PBE calculations in VASP are used to find the biaxial strain in the (001) plane at which GaInSnO5 (P2/m) has a mean nearest-neighbour distance of 1.9563 Å, to within 0.0010 Å. Only the settings -4.5, -3, -1.5 and 0 % are open for runs.

First run at 0 %: 1.9766 Å.

So far the result is too high. Because stretching a crystal usually moves its atoms apart, the search moves to -3 %. The result there is 1.9570 Å.

That lies close enough to the target of 1.9563 Å, and the search stops here after two runs.